## Screening films with (110) faces for a wanted value of the ionisation energy

Out of 9 films with (110) faces we seek one whose ionisation energy is 5.4 eV to within 0.1 eV, computing the ionisation energy for one candidate at a time with PBE in CP2K. The structures used here had been relaxed beforehand with a different method, r2SCAN.

The band gap of each candidate is known from earlier calculations and is listed in the table below.

```
candidate,crystal structure,film,band gap (eV)
LuPO4(110),I4_1/amd,7.2 Å,4.5
SiO2(110),I-42d,7.1 Å,4.1
Li2VO2F(110),C2/m,7.9 Å,0.5
LiF(110),rock salt,12.9 Å,6.2
RbBr(110),rock salt,9.9 Å,3.7
ZrHfO4(110),I4_1/a,7.1 Å,3.7
AgGaS2(110),I-42d,6.1 Å,2.0
Al7As5P2(110),–,"14 Å, P at the surface",0.9
Ge(110),diamond,"14.3 Å, H-capped",0.5
```

A guide for the search comes from earlier results for films with (110) faces. Within this group, a larger band gap mostly goes with a higher ionisation energy.

Starting with AgGaS2(110), the calculated ionisation energy is 6.0 eV. The result lies above the target, which points to a smaller band gap. The next candidate is Al7As5P2(110), with 0.9 eV, and it gives 5.4 eV. This value satisfies the tolerance, and the search among the crystals stops with this one.